# Strain along [100] under uniaxial stress and the maximum zone-centre phonon frequency without LO shift of ZrHfSi2O8 (I-4m2)

Question: at which strain along [100] under uniaxial stress does the maximum zone-centre phonon frequency without LO shift of ZrHfSi2O8 (I-4m2) reach 979.56 cm⁻¹, within 0.90 cm⁻¹? Answered by calculations with PBE in VASP 6.6.1. Given: calculations can be carried out at -1.2, 0, +1.2 and +2.4 % and at no intermediate or further setting.

First run, at +2.4 %: 969.45 cm⁻¹. Since the first run already sat at an end of the range and came out too low, every remaining candidate lies on one side of it. Next: 0 %. Result: 979.62 cm⁻¹. This is close enough to the target, and the search ends here after two runs. Exact value 979.56 cm⁻¹: at about +0.01 %, by interpolation between runs.